Target: a volume per atom of 29.8 Å³, within 0.7 Å³. Candidates: 10 crystals of space group P6_3/mmc. Each is calculated in turn with PBE+D3(BJ), using VASP. Known beforehand is the mean atomic mass of every candidate:

| candidate | mean atomic mass (u) |
|---|---|
| Rh | 102.91 |
| TaS2 | 81.69 |
| Ti2AlN | 34.18 |
| Sr | 87.62 |
| Ti3Al | 42.65 |
| SnSe2 | 92.22 |
| Pb | 207.20 |
| Cr2AlC | 35.75 |
| InSe | 96.90 |
| TiAs | 61.39 |

Since earlier results for crystals of space group P6_3/mmc mostly pair a higher mean atomic mass with a larger volume per atom, the search is guided by the mean atomic mass.

1. For TiAs, the first candidate, the volume per atom is 16.7 Å³.
2. Since the value is too low, the next candidate has a higher mean atomic mass: InSe, with 96.90 u. Result: 29.5 Å³.

This is the crystal sought, and the search stops here after two runs.